The question was which of 14 crystals that contain gold has a minimum optical phonon frequency of 32.54 cm⁻¹, within 2.00 cm⁻¹. I calculated the minimum optical phonon frequency one candidate at a time with PET-OMat-S in UPET.

From calculations done before, the bulk modulus of each candidate is as follows:

```
candidate                  bulk modulus (GPa)
YScGaAu (F-43m)                            79
SrAuH3 (cubic perovskite)                  73
Au3PdSn4 (P2/m)                            71
NiAu3 (Cu3Au type)                        147
AlAuTe2 (P3m1)                             42
CdAuGe8 (Cmmm)                             57
InAuTeSe (R3m)                             37
Ni3Au (R-3m)                              179
ScGaAu (P6_3mc)                            95
AuSnSb (P2_13)                             72
NiCuAuPt (Pmm2)                           172
ScZrGaAu (F-43m)                          100
NiAuSn2 (R3)                               92
CsNaAu2 (P4/mmm)                           16
```

The guide here was a trend from earlier results for crystals that contain gold, in which a higher bulk modulus mostly comes with a higher minimum optical phonon frequency. The first candidate was Ni3Au, and its minimum optical phonon frequency came out as 63.66 cm⁻¹. To bring the value down, I chose ScZrGaAu, with a lower bulk modulus of 100 GPa, and it gave 58.49 cm⁻¹. Too high, so I picked InAuTeSe, whose bulk modulus of 37 GPa is lower. Its result was 25.09 cm⁻¹. A straight line through the last two results puts the target at a bulk modulus of about 51 GPa. Of the candidates left, CdAuGe8 comes nearest (57 GPa), and it gave 45.27 cm⁻¹. A linear estimate from the last two results gives a bulk modulus of about 44 GPa. The nearest candidate still left was AlAuTe2 (42 GPa), which gave 31.67 cm⁻¹. So the answer is AlAuTe2, at 31.67 cm⁻¹. It took five runs.